Zn2NiO3 (P-3m1): finding the biaxial strain in the (0001) plane that gives the wanted volume per atom

To find the biaxial strain in the (0001) plane at which the volume per atom of Zn2NiO3 (P-3m1) comes to 9.558 Å³, give or take 0.020 Å³, I did a series of PET-OMat-S runs in UPET. Runs are possible at -3, -2, -1 and 0 % and at no other settings.

The first run, at 0 %, gives 9.920 Å³.
The result so far is too high. Since stretching a crystal usually gives it more volume, I moved to −2 %, which gives 9.689 Å³.
By a straight line through the two latest results the target lies at about −3.1 %. At −3 %, the closest available, I get 9.565 Å³.
This lies within the tolerance, which ends the search after three runs.